The question here is at which pressure the density of Al3Cu2Ir (Fmm2) reaches 8.43 g/cm³, within 0.02 g/cm³. Calculations with PBEsol in VASP 6.6.1 answer it. One thing to be aware of is that the setting cannot be varied freely. Runs are possible at 0, 1.5, 3 and 6 GPa and at no other values.

I started at 1.5 GPa, which gives 8.20 g/cm³. The current result is too low, and pressure raises the density. Putting those two together, the next setting to try was 6 GPa. It gave 8.42 g/cm³. That is within the tolerance, so the search stops here.